Among 10 crystals that contain selenium, one with a minimum direct gap of 0.36 eV is wanted, to within 0.03 eV. The minimum direct gap is obtained for each candidate in turn with optB88-vdW, using SIESTA.

For each candidate, the formation energy is already known from previous calculations and is tabulated below.

| candidate | formation energy (eV/atom) |
|---|---|
| Na2HgSnSe3S (Cm) | -0.742 |
| Mg4CdSe2S3 (R3m) | -1.427 |
| Bi4Te5Se (R-3m) | -0.286 |
| Li2HgSnSe3S (Cm) | -0.813 |
| H3Se2C4NO (P-1) | -0.107 |
| Ga2TeSe (Cm) | -0.486 |
| Ga3InSeS3 (P3m1) | -0.715 |
| WMoSe4 (P-6m2) | -0.618 |
| ZnSe (zinc blende) | -0.677 |
| Zn2HgSe2S (I-4m2) | -0.659 |

Earlier results for crystals that contain selenium show that those with a higher formation energy mostly have a smaller minimum direct gap. This trend, which holds for crystals that contain selenium, guides the choice of candidates.

Beginning with Bi4Te5Se, the result is 0.27 eV. Since the result falls short of the target, Ga2TeSe is chosen next for its lower formation energy of -0.486 eV/atom. Its value is 0.36 eV. Being within the tolerance, this crystal satisfies the search, and no further candidates are examined.